**How we set the bulk modulus of ZnS (zinc blende) by changing the share of Zn replaced by Cu**

The question was at which share of Zn replaced by Cu the bulk modulus of ZnS (zinc blende) would reach 86.10 GPa, within 0.70 GPa, and we answered it with LDA calculations in SIESTA. Only the settings 0, 25, 50, 75 and 100 % are admissible for the calculations.

We opened with a run at 50 %. It returned 91.59 GPa.

That was too high, and from one run we could not tell which way to move, so we ran a second one at 25 %. It gave 88.24 GPa.

Going by a straight line through the two latest results, the target sat at roughly 9 %. The closest setting on offer was 0 %, which came out at 84.69 GPa.

We ran out of settings without a match. The neighbouring settings 0 % and 25 % bracketed 86.10 GPa, yet both results missed the tolerance. Of the two, 0 % came closest, at 84.69 GPa. Drawing a straight line between them put the target at roughly 10 %.